At which share of Al replaced by In does the density of AlN (zinc blende) reach 3.20 g/cm³, within 0.20 g/cm³? PBEsol calculations in VASP 6.6.1 answer this. Runs are possible at 0, 25, 50, 75 and 100 %, and at no other setting.

At 25 %, the first calculation yields 4.51 g/cm³. The value is too high. A single run cannot show the direction, so a second run at 50 % follows and gives 5.52 g/cm³. The direction is wrong. At 0 %, on the other side, we obtain 3.25 g/cm³. The result meets the target 3.20 g/cm³ within the tolerance, and we stop here after three runs.